The mean nearest-neighbour distance of GaN (zinc blende) depends on the share of Ga replaced by Al. Target: 1.892 Å, tolerance 0.003 Å. Each run is a PET-MAD-S 1.6 calculation in UPET 0.3.1. The run grid is fixed at 0, 37.5, 50, 75 and 100 %. Points between these settings cannot be run.

We begin at 50 % and get 1.907 Å. That is too high. One run does not show which way to go, so a second run is made at 0 %. It gives 1.948 Å. By a straight line through the last two results, the target lies at about 68 %. Closest setting: 75 %. It gives 1.901 Å. A linear estimate puts the target near 89 %. The run at 100 %, the nearest available, gives 1.893 Å. That meets the target of 1.892 Å within the tolerance. No further runs are needed.